### Thickness of a film with (11-20) faces and the ionisation energy of MgBe2As2 (P-3m1)

The thickness of a film with (11-20) faces required for MgBe2As2 (P-3m1) to have an ionisation energy of 5.151 eV, within a tolerance of 0.050 eV, is found through a series of LDA calculations in GPAW. All structures had been relaxed with r2SCAN prior to the calculations reported here. Runs can be carried out at 3.8, 7.5, 11.3 and 15.1 Å, and at no other setting.

The search begins at 11.3 Å, where the result is 4.883 eV.

To learn which way to move from a value below the target, a second calculation is carried out at 7.5 Å. It gives 5.175 eV. This is within the tolerance, and the search ends after two runs.